Candidates come from a set of 9 crystals of two elements, and PBEsol calculations in GPAW give the effective hole mass of each in turn until one reaches 0.439 mₑ, within 0.030 mₑ.

From earlier calculations, the band gap of every candidate is already known:

```
candidate,band gap (eV)
Si5Ge3 (Pm),0.445
Na2Te3 (Cmce),0.360
Si5Ge (Imm2),0.448
GeS2 (P4_12_12),1.653
SnS2 (I-42d),1.707
ZrS2 (P2_1/c),0.476
SnS2 (Fd-3m),1.065
ZrO2 (rutile),3.592
Si7Ge5 (Pmm2),0.344
```

Among crystals of two elements, a larger band gap mostly goes with a larger effective hole mass, according to earlier results. The search uses this to choose among the candidates.

1. For the first candidate, Si5Ge, the calculation yields an effective hole mass of 0.197 mₑ.
2. The result lies below the target. We move to a larger band gap and take SnS2 (Fd-3m) (1.065 eV), which yields 0.803 mₑ.
3. A linear estimate from the last two results points to a band gap near 0.694 eV. The closest remaining candidate is ZrS2, at 0.476 eV, and it yields 0.430 mₑ.

The search therefore ends with this crystal as the one sought.